### Finding the thickness of a film with (101) faces at which RhPb2 (I4/mcm) has the desired mean nearest-neighbour distance

The question is at which thickness of a film with (101) faces the mean nearest-neighbour distance of RhPb2 (I4/mcm) reaches 2.827 Å, within 0.003 Å. I answered it with PET-OMat-S calculations in UPET 0.3.1. Calculations can only be done at 4.4, 6.6, 8.8 and 11 Å.

Starting at 6.6 Å, the result is 2.781 Å. The result lies below the target, so a second point is needed to find the direction. At 4.4 Å the value is 2.769 Å. The direction was wrong. A run on the other side, at 8.8 Å, gives 2.805 Å. The last step helped but did not go far enough. At 11 Å, further in the same direction, the result is 2.825 Å. This is close enough to 2.827 Å, and the search ends after four runs.